## Search of crystals with the rock-salt structure for a set value of density

This section records a search among 9 crystals with the rock-salt structure for one with a density of 4.02 g/cm³, with a tolerance of 0.20 g/cm³. Candidates are calculated one after another with PBE+rVV10L using VASP 6.6.1.

The search is guided by the mean atomic mass, known for all candidates and given below.

```
candidate  mean atomic mass (u)
PbSe                        143
InAs                         95
CdO                          64
CaSe                         60
HfN                          96
ZrN                          53
MgO                          20
AlN                          20
ZrC                          52
```

For crystals with the rock-salt structure, previous results indicate that the mean atomic mass and the density tend to rise together, a higher mean atomic mass mostly accompanying a higher density. The next candidate is chosen with this in mind. The first candidate is ZrN, with a density of 7.25 g/cm³. The result is above the target, which points to a crystal with a lower mean atomic mass. AlN, whose mean atomic mass is 20 u, gives 4.06 g/cm³. The crystal sought has therefore been found, after two runs.